Which of 11 crystals of space group P3m1 reaches a transverse speed of sound of 3.699 km/s, to within 0.100 km/s? Candidates are calculated in turn with PBEsol in the unnamed code.

Earlier calculations give the mean nearest-neighbour distance of each candidate, listed in the table below.

| candidate | mean nearest-neighbour distance (Å) |
|---|---|
| Si4SnC5 | 1.90 |
| HfTiNbN3 | 2.17 |
| GaIn5Sb6 | 2.78 |
| TaNb3CN3 | 1.99 |
| ZrMo3CN3 | 2.17 |
| AlInSbAs | 2.56 |
| MgZn2O3 | 1.97 |
| Si2Ge3C | 2.19 |
| TiMo3CN3 | 2.14 |
| MgCd2O3 | 2.08 |
| SiGe2Sn3 | 2.62 |

The choice is guided by earlier results for crystals of space group P3m1: in these, a larger mean nearest-neighbour distance mostly comes with a lower transverse speed of sound.

The search opens with GaIn5Sb6, at 1.905 km/s.

The next candidate, AlInSbAs, has a smaller mean nearest-neighbour distance of 2.56 Å, chosen because the last result was too low. Its result is 2.316 km/s.

A value that is too low calls for a smaller mean nearest-neighbour distance, so Si2Ge3C, whose mean nearest-neighbour distance is 2.19 Å, is calculated next, giving 3.636 km/s.

This crystal is the one sought, which ends the search after three runs.